This part looks for a crystal among 9 crystals that contain carbon whose cohesive energy is 4.39 eV/atom, with a tolerance of 0.05 eV/atom. Candidates are calculated one after the other with PBEsol, using VASP. Before these calculations, the crystal structures were relaxed with HSE06, which is another method. The table below lists the known mean atomic mass for each of the candidates.

```
candidate        mean atomic mass (u)
MgCN2 (R-3m)                     16.1
SiC (wurtzite)                   20.0
MgZnC2N4 (P2/m)                  21.2
CdCN2 (R-3m)                     38.1
GeSnC2 (P-4m2)                   53.8
HgCN2 (R-3m)                     60.2
Si6GeC5 (P31m)                   25.1
ZnCN2 (R-3m)                     26.4
GeSiC2 (P-4m2)                   31.2
```

For crystals that contain carbon, previous calculations suggest that a higher mean atomic mass usually goes together with a smaller value of the cohesive energy. The search made use of this trend.

1. The search starts with MgZnC2N4, which gives 5.53 eV/atom.
2. This is too high, so the next candidate has a higher mean atomic mass: CdCN2, with 38.1 u. It gives 5.01 eV/atom.
3. A straight line through the two latest results points to a mean atomic mass near 58.2 u. The remaining candidate closest to this is HgCN2 (60.2 u). The calculation yields 4.42 eV/atom.

This result is close enough to the target of 4.39 eV/atom, so the search ends with this crystal after three runs.